## On the share of S replaced by Te required for a target volume per atom in Zn5CdSe3S3 (Cm)

The question addressed here is at which share of S replaced by Te the volume per atom of Zn5CdSe3S3 (Cm) equals 24.591 Å³ to within 0.200 Å³. Calculations with PET-OMAD-S in UPET are used to answer it. The available runs are restricted to the settings 0, 33.3, 66.7 and 100 %.

A first calculation at 33.3 % gives 23.045 Å³. The result lies below the target. To establish the direction, a second calculation is carried out at 66.7 %, which yields 24.549 Å³. The result agrees with the target of 24.591 Å³ within the tolerance, so no further run is needed.